# Search over biaxial strain in the (001) plane for the in-plane stress of CrGa4 (C2/m)

Search over biaxial strain in the (001) plane for CrGa4 (C2/m). Target in-plane stress: 1.405 GPa ± 0.200 GPa. Method PBE, program GPAW. Runs are possible only at -2, -1, +1 and +2 %.

Run 1: +2 %, result 1.936 GPa. Current result: too high. Because more stretching needs more tensile stress, -1 % is the setting to try next. The run gives -1.254 GPa.

Target bracketed by -1 % and +2 %. At +1 %, in between, the result is 1.040 GPa. Result of the search: no setting fits. The neighbours +1 % and +2 % bracket 1.405 GPa, but both lie outside the tolerance. Closest is +1 % with 1.040 GPa. A straight line through both results crosses 1.405 GPa at roughly +1.4 %.